The runs below search for the thickness of a film with (110) faces that gives GaP (zinc blende) a band gap of 1.63 eV, allowing 0.04 eV either way. They were done with PBE0@PBE in GPAW. Structural relaxation was done beforehand with PBEsol, and the values here were calculated on those structures. Within this data set, results can only be looked up at 5.8, 9.6, 13.5 and 17.3 Å.

The first run, at 17.3 Å, gives 2.35 eV. The search started at one end of the available settings. That first value is too high, so the remaining candidates all lie on one side, and 13.5 Å comes next. Its result is 2.24 eV.

That moved toward the target without reaching it. Going further, to 9.6 Å, gives 2.23 eV. The result came closer to the target but did not reach it, so the search continues to 5.8 Å. There the result is 1.65 eV. This meets the target of 1.63 eV within the tolerance. The search took four runs in total.